Here the task is to find, among 10 crystals of space group P-62m that contain oxygen, a crystal with a lattice parameter a of 5.3652 Å, within 0.0700 Å. The lattice parameter a is calculated in UPET with PET-OMat-S, candidate by candidate. Below, each candidate is listed with its mean atomic mass, which is already known.

```
candidate  mean atomic mass (u)
La6TiVO12                    56
TiO                          32
Y3MnO6                       42
Y3CrO6                       41
Y3TiO6                       41
KO                           28
Y3VO6                        41
Y3CoO6                       42
LiO                          11
NaO                          19
```

Previous results for crystals of space group P-62m that contain oxygen show mean atomic mass and lattice parameter a rising mostly together, those with a higher mean atomic mass having a larger lattice parameter a. This guides the selection. The first candidate is Y3VO6, whose lattice parameter a comes out as 6.8170 Å. To bring the value down, a crystal with a lower mean atomic mass is needed. NaO, with 19 u, gives 6.2777 Å. The result is too high. The next candidate therefore has a lower mean atomic mass: LiO, at 11 u, which gives 5.3943 Å. The result agrees with 5.3652 Å within the tolerance, which identifies this crystal as the one sought.